### Search over biaxial strain in the (11-20) plane for a chosen density of AuSn (NiAs type)

The task is to find the biaxial strain in the (11-20) plane at which the density of AuSn (NiAs type) reaches 11.56 g/cm³, within 0.01 g/cm³. Calculations with PBEsol in VASP 6.6.1 answer this. Calculations are available only at -1.6, -0.8, 0, +0.8 and +1.6 %.

At 0 %, the first run gives 11.64 g/cm³.
A result that is too high calls for a change of setting. The change is chosen because stretching a crystal usually lowers its density. +0.8 % is taken next. It yields 11.58 g/cm³.
The last step brought the value closer but not close enough. The search continues to +1.6 %. The result is 11.52 g/cm³.
The search ends without a match. The results for the adjacent settings +0.8 % and +1.6 % bracket the target of 11.56 g/cm³. Both miss the tolerance. The nearer result is 11.58 g/cm³, from +0.8 %. A straight line between them crosses the target at about +1.07 %.

Below, each run appears as one row. The rows follow the order in which the runs were made.

```
strain (%),density (g/cm³)
0,11.64
0.8,11.58
1.6,11.52
```